Our aim was to find a candidate among 11 crystals that contain iron with a minimum optical phonon frequency within 3.00 cm⁻¹ of 30.83 cm⁻¹. The calculations were done one crystal at a time in SevenNet with SevenNet-l3i5.

We start from the volumes per atom of the candidates, which were calculated before:

```json
[
  {"candidate": "Mn2Fe2Ni11Pd (Amm2)", "volume per atom (Å³)": 11.44},
  {"candidate": "FeCo2Ni (P4/mmm)", "volume per atom (Å³)": 10.33},
  {"candidate": "Fe3CoNiPd (Amm2)", "volume per atom (Å³)": 12.27},
  {"candidate": "Fe2PtSn (F-43m)", "volume per atom (Å³)": 14.96},
  {"candidate": "GaFe2Ag4Si (R-3m)", "volume per atom (Å³)": 16.32},
  {"candidate": "FeCo3Ge (Cmcm)", "volume per atom (Å³)": 11.51},
  {"candidate": "Sr3FeWO7 (I4mm)", "volume per atom (Å³)": 14.26},
  {"candidate": "Fe5Co3Ni2 (Cmmm)", "volume per atom (Å³)": 11.26},
  {"candidate": "Fe2Ni5Pt (P4/mmm)", "volume per atom (Å³)": 11.76},
  {"candidate": "FeCo2Si6 (P-3m1)", "volume per atom (Å³)": 12.90},
  {"candidate": "MnCdFePb (P4mm)", "volume per atom (Å³)": 18.28}
]
```

Earlier results for crystals that contain iron show that those with a larger volume per atom mostly have a lower minimum optical phonon frequency. We used this to guide which candidate to try. First we calculated Fe5Co3Ni2: 105.76 cm⁻¹. The result is too high. GaFe2Ag4Si, with a volume per atom of 16.32 Å³, is a candidate with a larger volume per atom, and it gives 31.80 cm⁻¹. This crystal fits the target of 30.83 cm⁻¹, and the search ends after two runs.